Which biaxial strain in the (001) plane brings the mean nearest-neighbour distance of HfSi2SnO8 (I-4m2) to 1.708 Å, within 0.001 Å? Calculations with PBE, carried out in GPAW 26.7.0, settle this. Calculations can be run only at the settings -3.6, -2.4, -1.2 and 0 %.

The search starts at -1.2 %, where the value is 1.724 Å. The current value is too high. Since stretching a crystal usually moves its atoms apart, the setting should move accordingly. The next run uses -2.4 %. Its value is 1.716 Å. The last two runs define a straight line. It meets the target at roughly -3.6 %, so the next run is at -3.6 %. The value is 1.708 Å. The tolerance is satisfied. The search therefore ends.